A target maximum zone-centre phonon frequency without LO shift among crystals of space group P-6m2

Which of these 12 crystals of space group P-6m2 reaches a maximum zone-centre phonon frequency without LO shift of 639 cm⁻¹? A miss of up to 20 cm⁻¹ is allowed. We compute the maximum zone-centre phonon frequency without LO shift of one candidate after another, using MACE-MPA-0 in MACE.

The table shows the volume per atom for every candidate, taken from earlier calculations.

```
candidate,volume per atom (Å³)
MgCuS2,19.8
Zr3TaC4,14.6
Y2MnCrO6,13.0
TaNb4N5,10.9
Na2NbCuO4,13.8
AlGaMo4C2,13.3
BaLaZn2Ge2,25.7
Y2Te2Se,36.6
Sc2ZnSnO6,12.5
Ti12TlSnPb2,18.4
In2AgAuO4,15.6
LiAl7,16.4
```

For crystals of space group P-6m2, earlier results link volume per atom and maximum zone-centre phonon frequency without LO shift. Where the volume per atom is larger, the maximum zone-centre phonon frequency without LO shift is mostly lower. That steers the search.

The first candidate is In2AgAuO4. Its maximum zone-centre phonon frequency without LO shift comes out at 558 cm⁻¹. A smaller volume per atom should bring the value up. So we try Sc2ZnSnO6, at 12.5 Å³. The result is 633 cm⁻¹. So this crystal is the one sought. We stop here.